Task: find which of 12 crystals of space group R3 has an elastic constant C44 of 66 GPa, within 2 GPa. The elastic constant C44 is calculated for one candidate at a time with SevenNet-l3i5+D3(BJ) in SevenNet.

Starting point: volume per atom per candidate, from earlier calculations.

| candidate | volume per atom (Å³) |
|---|---|
| HfZn2SnO6 | 11.604 |
| HfZn2GeO6 | 10.671 |
| Mg4Ti2SiGeO12 | 9.836 |
| Y2AlGa3In2O12 | 11.592 |
| Mg2TiGeO6 | 10.098 |
| HfZn2SiO6 | 10.080 |
| ScAl3O6 | 9.277 |
| HfZn2PbO6 | 12.080 |
| ScIn3O6 | 12.704 |
| LaYScAlO6 | 12.446 |
| AlIn3O6 | 11.732 |
| Ga3SbO6 | 11.028 |

Among crystals of space group R3, a larger volume per atom has mostly gone with a lower elastic constant C44 in earlier results, and the search uses this to choose the next candidate.

The first candidate is HfZn2SiO6. Its elastic constant C44 comes out as 100 GPa. Above target. The next candidate, HfZn2PbO6, has a larger volume per atom of 12.080 Å³ and returns 51 GPa. Fitting a straight line to the last two results gives a volume per atom near 11.468 Å³. Y2AlGa3In2O12, with 11.592 Å³, is closest among those left and returns 66 GPa. The value agrees with 66 GPa within tolerance, which identifies this crystal as the one being searched for.